This study addressed the biaxial strain in its plane required for a band gap of 0.467 eV in GaInTeSe (single layer), within 0.010 eV. The band gap was calculated with PBEsol using VASP 6.6.1. Only the settings -1.2, 0, +1.2 and +2.4 % were available for the calculations.

The first run, at 0 %, gave 0.383 eV.

As the value lay below the target and its dependence on the setting was not yet known, a second point at +1.2 % was calculated. It gave 0.464 eV.

With this value within the tolerance, the search ended.